To find the strain along [1-100] under uniaxial stress that brings the mean nearest-neighbour distance of NaS (P-62m) to 2.491 Å, within a tolerance of 0.001 Å, a sequence of PET-MAD-S 1.6 calculations was run with UPET. Because runs can be performed only at -3, -2, -1 and 0 %, the discussion that follows is confined to these settings.

Starting at 0 %, one obtains 2.497 Å.

The result so far was too high, and since stretching a crystal usually moves its atoms apart, the next run used -2 %, which gave 2.491 Å.

The result is therefore close enough to the target, and the search concluded after two runs.